Share of Pb replaced by Sn as a means of setting the band gap of PbO (P4/nmm)

At which share of Pb replaced by Sn does the band gap of PbO (P4/nmm) come to 1.25 eV, within 0.06 eV? This question is addressed by PBE+D3(BJ) calculations performed with VASP. The search is restricted to the discrete settings 0, 25, 50, 75 and 100 %.

An initial run at 75 % yields 0.24 eV. This falls short of the target, and a single run does not indicate the direction of change, so a second run is performed at 25 %, giving 0.83 eV. Although the last step approached the target, it fell short, so a run further on, at 0 %, is made. This yields 1.25 eV. Agreement with 1.25 eV is thus achieved within the tolerance, concluding the search after three runs.